This experiment determines, with MS2 in GPAW 26.7.0, the strain along [001] under uniaxial stress at which SrSe (rock salt) has a volume per atom within 0.030 Å³ of 30.903 Å³. Calculations can be carried out at the following settings only: -0.75, 0, +0.75 and +1.5 %.

The first run is made at 0 % and gives 30.741 Å³. The current result is too low. It is known that stretching a crystal usually gives it more volume, so the search moves to +0.75 %, where the value is 30.915 Å³. The result agrees with the target of 30.903 Å³ to within the tolerance, so the search is complete after two runs. Exactly 30.903 Å³ would, by interpolation, correspond to about +0.698 %.